Which of 9 crystals of four elements has a density of 7.038 g/cm³, within 0.100 g/cm³? The density is calculated for one candidate at a time with SevenNet-0 in SevenNet.

Each candidate is listed below with its mean atomic mass, which is already known.

| candidate | structure | mean atomic mass (u) |
|---|---|---|
| Na2VNiO4 | C2/m | 27.5 |
| ScAl2BiO6 | I-42m | 40.4 |
| CdSn2Te2Se | P3m1 | 114.0 |
| Zr3WSi2Ge2 | Pm | 82.4 |
| LaErAsP | R3m | 103.0 |
| Cs2Al2SO3 | R-3m | 50.0 |
| LaScIn2O6 | R3 | 51.0 |
| Ti4CrFe2Ir | R3m | 68.4 |
| CoNiAsP | P-3m1 | 55.9 |

Earlier results for crystals of four elements show that a higher mean atomic mass mostly goes with a higher density. This guides the choice of candidates.

LaScIn2O6 is calculated first. It gives 6.108 g/cm³. Below the target. The search turns to Ti4CrFe2Ir, whose mean atomic mass is 68.4 u, a higher value. Its result is 8.289 g/cm³. The last two points, joined by a straight line, reach the target near a mean atomic mass of 58.4 u. CoNiAsP is the nearest candidate left (55.9 u). It gives 7.084 g/cm³. This is within tolerance. The search ends with CoNiAsP, at 7.084 g/cm³, after three runs.